Which of 17 crystals of space group P3m1 that contain sulfur has a density of 7.48 g/cm³, within 0.20 g/cm³? To find out, we calculate the density with PBE+D3(BJ) in the unnamed code, one candidate at a time. Here is the known mean atomic mass for each candidate:

```
candidate   mean atomic mass (u)
ZrTaTeS3                      83
ZrSnSe2S2                     72
VMoSeS3                       54
HfSnS4                        71
PtTeS                        118
TaMoSe3S                      91
Al2Tl2Se3S                    91
Ta3WSeS7                      86
VReSe2S2                      77
ReWTeS3                       99
Pt2SeS3                       94
NbWSeS3                       75
HfSeS                         97
Re2W2Se5S3                   103
Hf2Se3S                      104
ReWSe2S2                      99
PtW3Se6S2                    107
```

For crystals of space group P3m1 that contain sulfur, earlier results show that mean atomic mass and density tend to rise together: a higher mean atomic mass mostly means a higher density. We use this to pick the next candidate.

1. The search begins with PtW3Se6S2, giving 9.19 g/cm³.
2. The value lies above the target. A crystal with a lower mean atomic mass should help, so TaMoSe3S (91 u) is next, giving 7.60 g/cm³.

So this is the crystal we set out to find, and it took two runs to get there.